To find a crystal with a maximum gap near the Fermi level of 0.679 eV (within 0.030 eV) among 11 point defects in crystals that contain indium, I ran r2SCAN calculations in VASP 6.6.1, one candidate after another.

Here are the distances to the site's neighbours of the candidates, as known from previous calculations:

```
candidate,crystal structure,defect,mean distance to neighbours (Å)
Ga3InAs2P2,R3m,"Ge-doped, cell of 32 atoms",2.456
YSc4InN6,Cm,"Hf-doped, cell of 24 atoms",2.235
Sc3Ga2InN6,Cm,"O-doped, cell of 24 atoms",2.280
InAlN2,R3m,"Sn-doped, cell of 28 atoms",2.073
Y2Sc2InN5,R-3m,6.67% Se,2.581
YScInN3,I4mm,"C-doped, cell of 30 atoms",2.385
AlInAsP,R3m,12.5% Sn,2.637
Al3InN4,Pm,6.25% C,2.025
InAgS2,I-42d,"Mg-doped, cell of 32 atoms",2.483
ScInSe2,R3m,"P-doped, cell of 28 atoms",2.677
AlIn2As3,I-4m2,"Se-doped, cell of 30 atoms",2.671
```

Within point defects in crystals that contain indium, earlier results point to a smaller maximum gap near the Fermi level for those with a larger distance to the site's neighbours in most cases, so I used that as a guide.

1. The first candidate was Y2Sc2InN5 with 6.67% Se, with a maximum gap near the Fermi level of 1.035 eV.
2. That is too high, so the next candidate had a larger distance to the site's neighbours: P-doped ScInSe2, at 2.677 Å. It gave 0.203 eV.
3. A linear estimate from the last two points suggests a distance to the site's neighbours of roughly 2.622 Å. The closest remaining candidate is AlInAsP with 12.5% Sn at 2.637 Å, which gave 0.934 eV.
4. Drawing a straight line through the two latest results gives about 2.651 Å for the distance to the site's neighbours. Se-doped AlIn2As3, at 2.671 Å, is the nearest of the remaining crystals, and its result was 0.665 eV.

This crystal fits the target, so no further candidates needed checking.